To find the share of Ge replaced by Si at which Ge3N4 (I-43d) has a Debye temperature of 778.74 K (within 20.00 K), I did a series of PBEsol runs with the unnamed code. The calculations can only be run at 0, 16.7, 50, 83.3 and 100 %.

The first run, at 100 %, gave 1010.08 K. The first run used a setting at one end of the range, and its result was too high. That leaves only the settings on one side, so I tried 50 % next, which gave 769.74 K. That falls within the tolerance, so no further runs were needed.